We want the biaxial strain in the (001) plane at which Cu2ZnSnSe4 (I-4) has a maximum zone-centre phonon frequency without LO shift of 225 cm⁻¹, to within 1 cm⁻¹. To find it we run PBEsol in the unnamed plane-wave code at several settings. Calculations can be done at -2, -1, 0, +1 and +2 %, and at no other setting.

We start at 0 % and get 222 cm⁻¹. That is too low, and a single run does not tell us which way to go, so we make a second run at -2 %. It gives 228 cm⁻¹. From the last two runs, a straight line predicts the target at roughly -1.0 %. The nearest setting on offer is -1 %. It yields 225 cm⁻¹. That is close enough to 225 cm⁻¹ to count, so the search ends after three runs.